Let me now determine at which pressure the lattice parameter b of C4S3N5 (P-1) equals 8.2761 Å to within 0.0200 Å. I calculate it with rVV10, running the unnamed code. I can only run the calculation at 0, 1, 2 and 4 GPa, so I will restrict the search to these settings.

To start, I take 0 GPa and get 8.4026 Å.

I have a value that is too high. Because pressure usually shortens the lattice parameters, the next setting to try is 1 GPa, and it yields 8.2862 Å.

That meets the target 8.2761 Å within the tolerance, and I stop.